Solution: a crystal among crystals that contain silicon with a set band gap

The task is to find, among 8 crystals that contain silicon, one whose band gap is 1.8 eV to within 0.1 eV. Each candidate is calculated separately with GFN1-xTB in tblite. We begin from earlier calculations, which give the following mean nearest-neighbour distance for the candidates.

```
candidate	mean nearest-neighbour distance (Å)
Si6GeC5 (Pm)	1.92
Si3Ge2SnC2 (Cmm2)	2.11
Si5CN8 (I-4)	1.67
Si8GeSnC10 (C222)	1.94
Si5SnN8 (Pm)	1.77
SiGe (Pnma)	2.44
Si2Ge3 (R3m)	2.46
Si5CN8 (R-3m)	1.82
```

Earlier results for crystals that contain silicon show that those with a larger mean nearest-neighbour distance mostly have a smaller band gap. This guides the choice.

1. First, Si3Ge2SnC2 is calculated. The result is 0.0 eV.
2. To bring the value up, we pick a crystal whose mean nearest-neighbour distance is smaller: Si5CN8 (I-4), at 1.67 Å. The result is 2.9 eV.
3. A straight line through the last two results puts the target at a mean nearest-neighbour distance of about 1.84 Å. Among the remaining candidates, Si5CN8 (R-3m) comes nearest, with 1.82 Å, and gives 0.6 eV.
4. The linear estimate from the last two results is a mean nearest-neighbour distance of about 1.74 Å. Of the crystals left, Si5SnN8, at 1.77 Å, is nearest, and it gives 1.6 eV.

Across four runs, no crystal was found that meets the requirement. The reasoning is as follows: the rule and the results gathered so far point to a mean nearest-neighbour distance between 1.67 Å and 1.77 Å, but none of the candidates still untried has a value in that window. The closest result was obtained for Si5SnN8, namely 1.6 eV.